Question: at which pressure does the mean nearest-neighbour distance of BAs (zinc blende) reach 2.0623 Å, within 0.0020 Å? Answered with PET-OMat-S calculations in UPET. Calculations can be done at 0, 2.5, 5, 7.5 and 10 GPa only.

Run 1 at 0 GPa yields 2.0864 Å. Current value: too high. It is known that pressure usually brings the atoms closer together. This points to 5 GPa as the next setting, and it gives 2.0613 Å. That lies close enough to the target of 2.0623 Å, and the search stops here after two runs. By interpolation, 2.0623 Å exactly would fall at about 4.80 GPa.